The task is to find the biaxial strain in the (010) plane at which Mg6ZnCdO8 (P2/m) has a minimum direct gap of 3.369 eV, to within 0.009 eV. I use r2SCAN in GPAW for the runs. In this workflow I am limited to the settings 0, +0.5, +1 and +1.5 %.

My first run is at 0 % and gives 3.471 eV. Because the first run, at the end of the range, gave a value that was too high, I could only move in one direction. I chose +0.5 % and obtained 3.431 eV. The straight line through the last two results crosses the target at about +1.27 %. At the nearest setting, +1.5 %, I get 3.296 eV. From the last two runs, a linear estimate gives roughly +0.96 %. I use +1 %, as close as the settings allow, and get 3.368 eV. With that, the target is met and no further runs are needed.